Among 11 crystals that contain indium, a crystal with a maximum zone-centre phonon frequency without LO shift of 656 cm⁻¹, within 20 cm⁻¹, is sought. Calculations with SevenNet-l3i5 in SevenNet are carried out for one candidate after another.

The bulk modulus of each candidate, known from earlier calculations, is listed in the following table.

<table>
<tr><th>candidate</th><th>structure</th><th>bulk modulus (GPa)</th></tr>
<tr><td>In3As2P</td><td>I-4m2</td><td>50</td></tr>
<tr><td>LaInCu2O4</td><td>C2/m</td><td>103</td></tr>
<tr><td>AlGaIn2Sb4</td><td>R3m</td><td>35</td></tr>
<tr><td>In3WMo2O12</td><td>C2/m</td><td>172</td></tr>
<tr><td>GaInBiAs</td><td>P3m1</td><td>37</td></tr>
<tr><td>YScIn2N4</td><td>I4/mmm</td><td>160</td></tr>
<tr><td>MgIn2GeO6</td><td>R3</td><td>143</td></tr>
<tr><td>Al3InO6</td><td>R-3</td><td>170</td></tr>
<tr><td>AlGa2InO6</td><td>R3</td><td>187</td></tr>
<tr><td>AlIn2P2N</td><td>Imm2</td><td>82</td></tr>
<tr><td>TiIn3O6</td><td>R3</td><td>131</td></tr>
</table>

In the earlier results for crystals that contain indium, the maximum zone-centre phonon frequency without LO shift was mostly higher for crystals whose bulk modulus is higher. This trend guided the order in which candidates were examined.

First, TiIn3O6 is calculated, giving a maximum zone-centre phonon frequency without LO shift of 470 cm⁻¹.

Since the value is too low, a candidate with a higher bulk modulus is chosen. AlGa2InO6 (187 GPa) gives 647 cm⁻¹.

The target 656 cm⁻¹ is thereby met, so this crystal was taken as the one looked for.